This search addresses the thickness of a hydrogen-capped film with (110) faces at which C (diamond) attains a band gap of 8.10 eV (tolerance 0.06 eV), using DFTB+ 25.1 at the non-SCC DFTB+LJ level. The search was confined to the discrete settings 5, 10.1, 15.1 and 20.1 Å.

The first run, at 15.1 Å, gives 7.80 eV. Since the value is too low and its dependence on the setting is not yet known, a run at 20.1 Å is added, giving 7.70 eV. As the value moved away from the target, the search is turned around, and the next run at 5 Å yields 8.95 eV. Since the target lies between the results at 5 Å and 15.1 Å, a run at 10.1 Å is performed next, yielding 8.06 eV. This result is within the tolerance, so the search was concluded.

A complete list of the runs, in order of execution, is provided in the following table.

| thickness (Å) | band gap (eV) |
|---|---|
| 15.1 | 7.80 |
| 20.1 | 7.70 |
| 5 | 8.95 |
| 10.1 | 8.06 |